Our target is a lattice parameter b of 3.8525 Å for Si2SnC (Pmm2), within 0.0050 Å, and the setting to vary is the pressure. Each run is a PET-OMat-S calculation in UPET. Only certain settings are open to the calculations here, namely 0, 2.5, 5 and 10 GPa.

At 0 GPa, the starting point, the result is 3.8847 Å.
Because pressure usually shortens the lattice parameters, a value that is too high points towards 5 GPa. Running that setting yields 3.8252 Å.
A straight line through the last two runs reaches the target at about 2.7 GPa. The nearest available setting is 2.5 GPa, which gives 3.8528 Å.
That is within the tolerance, so the search stops here.